Locating a chosen surface energy among films that contain bismuth

Among 12 films that contain bismuth, we look for one whose surface energy comes to 1.01 J/m², allowing 0.03 J/m². The surface energy is obtained with PBEsol in Quantum ESPRESSO, candidate by candidate.

As a starting point, the mean nearest-neighbour distance of each candidate is taken from earlier calculations and shown in the table.

| candidate | crystal structure | film | mean nearest-neighbour distance (Å) |
|---|---|---|---|
| SrBi2O6(11-20) | P-31m | 11.2 Å | 2.123 |
| Bi2O3(001) | Pccn | 5.6 Å | 2.114 |
| Na3Bi(0001) | P6_3/mmc | 14.4 Å | 3.150 |
| GaInBi2(11-20) | P3m1 | 6.9 Å | 2.779 |
| Bi3SbTe4Se2(010) | Cm | 6.4 Å | 2.804 |
| Rb5Sr2Bi3(100) | I4/mmm | 8.8 Å | 3.557 |
| Li2NbBiO6(11-20) | R-3 | 10.4 Å | 1.945 |
| GaBi(001) | P4/nmm | 4.7 Å | 2.907 |
| Sr2Bi(100) | I4/mmm | 7.5 Å | 3.409 |
| Bi2SeO2(101) | I4/mmm | 7.4 Å | 2.320 |
| La2BiN(100) | P4/nmm | 7.2 Å | 2.564 |
| AuBiO3(010) | Ama2 | 6.6 Å | 2.008 |

Among films that contain bismuth, a larger mean nearest-neighbour distance has mostly gone together with a lower surface energy in earlier results, and the search makes use of this. The first candidate is GaInBi2(11-20), whose surface energy comes out at 0.30 J/m². Since the value falls short of the target, the search moves to Li2NbBiO6(11-20), whose mean nearest-neighbour distance of 1.945 Å is smaller. Its result is 1.02 J/m². That matches the target of 1.01 J/m² within the tolerance, so this is the crystal that was looked for.